### Finding the share of Si replaced by Al that gives Si3N4 (I-43d) a chosen lattice parameter a

We want the lattice parameter a of Si3N4 (I-43d) at 6.454 Å, within 0.003 Å. Calculations with PBEsol in the unnamed plane-wave code tell us which share of Si replaced by Al achieves this. The answer has to come from a fixed set of settings, because runs are possible only at 0, 4.17, 8.33 and 16.67 %.

A first calculation at 16.67 % gives 6.521 Å. Our first choice is the setting at one end of the range, and the result is too high. Only one side is left to search. We continue with 4.17 %, which gives 6.471 Å. We are moving toward the target, but too slowly. A run further on, at 0 %, gives 6.455 Å. We are now within the tolerance, so no further run is needed. The search takes three runs in total.